I want the biaxial strain in the (0001) plane that brings the mean nearest-neighbour distance of TbTe (WC type) to 3.1042 Å, within 0.0009 Å, and I find it through PET-OMat-S calculations in UPET. Runs are possible at -3, -2, -1 and 0 %, and at no settings outside this list.

My first run is at -1 % and gives 3.1164 Å. So far the result has been too high. Stretching a crystal usually moves its atoms apart, which is why I chose -2 % for the next run. The result was 3.1104 Å. A straight line through the last two runs reaches the target at about -3.0 %. The nearest available setting is -3 %, which gives 3.1047 Å. That is within the tolerance, so the search stops here.